Screening crystals that contain lanthanum for a target density of states near the Fermi level

Which of 10 crystals that contain lanthanum has a density of states near the Fermi level of 0.288 states/eV per atom, within 0.060 states/eV per atom? To answer this, the density of states near the Fermi level of one candidate after another is calculated with LDA in CP2K. The geometries of the crystals come from an earlier relaxation with r2SCAN. The mean atomic mass is already known for each candidate and is listed in the following table.

| candidate | mean atomic mass (u) |
|---|---|
| La2InNi2 (P4/mbm) | 102.0 |
| La2CuO4 (I4/mmm) | 57.9 |
| LaFe2BiO6 (R3) | 55.6 |
| La2NiSnO6 (P4/mmm) | 55.1 |
| LaNi5 (P6/mmm) | 72.1 |
| RbLaAs (Imm2) | 99.8 |
| La2Tl (P6_3/mmc) | 160.7 |
| KLaAs (Imm2) | 84.3 |
| LaCo5 (P6/mmm) | 72.3 |
| LaC2 (I4/mmm) | 54.3 |

In earlier results for crystals that contain lanthanum, candidates with a higher mean atomic mass have mostly had a higher density of states near the Fermi level. This is used here to narrow the choice.

The first calculation, for LaCo5, yields a density of states near the Fermi level of 1.655 states/eV per atom. As the result exceeds the target, we turn to a crystal with a lower mean atomic mass, namely LaC2 (54.3 u), which yields 0.311 states/eV per atom. That value is close enough to the target of 0.288 states/eV per atom, so this crystal is the one sought.